Search over biaxial strain in the (0001) plane for WMoTe4 (P-3m1). Target volume per atom: 25.099 Å³ ± 0.040 Å³. Method rev-vdW-DF2, program VASP. Runs are possible only at -0.75, 0, +0.75 and +1.5 %.

At 0 % the result is 25.407 Å³. As stretching a crystal usually gives it more volume, a value that is too high calls for a step toward -0.75 %. That run gives 25.119 Å³. That meets the target of 25.099 Å³ within tolerance. Search closed after two runs.